Finding the pressure that gives CuCl (zinc blende) a set density

The task: find the pressure that gives CuCl (zinc blende) a density of 4.15 g/cm³, within 0.01 g/cm³. We calculate with PBE in the unnamed plane-wave code. The runs exist for -2, -1, 0, 0.3, 0.7, 1.5, 3, 5, 7.5 and 10 GPa, and for no other settings.

At 0 GPa the calculation gives 4.12 g/cm³. Physics points the way here: pressure raises the density. With the value too low, we pick 5 GPa. The result is 4.48 g/cm³. Fit a straight line to the last two points. It predicts the target at about 0.42 GPa. At 0.3 GPa, the nearest setting, we obtain 4.15 g/cm³. That is close enough to 4.15 g/cm³, and we stop here after three runs.